We search for the strain along [100] under uniaxial stress that brings the maximum zone-centre phonon frequency without LO shift of Na2NiO2 (Immm) to 607 cm⁻¹ ± 1 cm⁻¹. All runs use r2SCAN in the unnamed plane-wave code. The available settings are 0, +1, +2 and +3 %. No other settings can be run.

First run: 0 %, giving 615 cm⁻¹.

The starting setting was at the edge of the range, and its value is too high. So the search can only move one way. Next is +2 %, with a result of 607 cm⁻¹. This lies within the tolerance. The search stops here, after two runs.